### A crystal with a given volume per atom among crystals of space group Fm-3m

Which of 11 crystals of space group Fm-3m has a volume per atom of 20.69 Å³, within 0.70 Å³? The volume per atom is calculated with PBEsol in GPAW, one candidate at a time.

Each candidate comes with its mean atomic mass, which is already known:

<table>
<tr><th>candidate</th><th>mean atomic mass (u)</th></tr>
<tr><td>Ba2YTaO6</td><td>64</td></tr>
<tr><td>Cs2AuAsBr6</td><td>102</td></tr>
<tr><td>ZrSn2PbO6</td><td>63</td></tr>
<tr><td>K2NbBiO6</td><td>48</td></tr>
<tr><td>KNa2TlF6</td><td>40</td></tr>
<tr><td>Mg2HfTiO6</td><td>37</td></tr>
<tr><td>Cr3Si</td><td>46</td></tr>
<tr><td>AuBi3</td><td>206</td></tr>
<tr><td>HfSnPb2O6</td><td>81</td></tr>
<tr><td>Ba2ZrSnO6</td><td>58</td></tr>
<tr><td>Cs2IrCl6</td><td>75</td></tr>
</table>

Earlier results for crystals of space group Fm-3m show that those with a higher mean atomic mass mostly have a larger volume per atom. This guides the choice of the next candidate.

Starting with Ba2YTaO6, the volume per atom comes out as 14.94 Å³. This is too low, so the next candidate has a higher mean atomic mass: Cs2AuAsBr6, at 102 u. It gives 31.49 Å³. Linear estimate for the mean atomic mass: about 77 u. The nearest remaining candidate, Cs2IrCl6 at 75 u, gives 28.72 Å³. Outcome of the search: no crystal found. The guiding rule, applied to the data collected, narrows the mean atomic mass of the wanted crystal to the range from 64 u to 75 u. No candidate left untried has a mean atomic mass inside it. Closest so far: Ba2YTaO6, at 14.94 Å³.